At which thickness of a hydrogen-capped film with (0001) faces does the band gap of C (P6_3/mmc) reach 7.88 eV, within 0.03 eV? We answer this with non-SCC DFTB+LJ calculations in DFTB+ 25.1. Runs are possible only at 6.2, 8.3, 10.4 and 12.5 Å.

First run: 8.3 Å, giving 8.24 eV.

Too high. A second run at 12.5 Å is needed to see the trend. It gives 7.89 eV. The value 7.89 eV at 12.5 Å meets the target of 7.88 eV. This took two runs.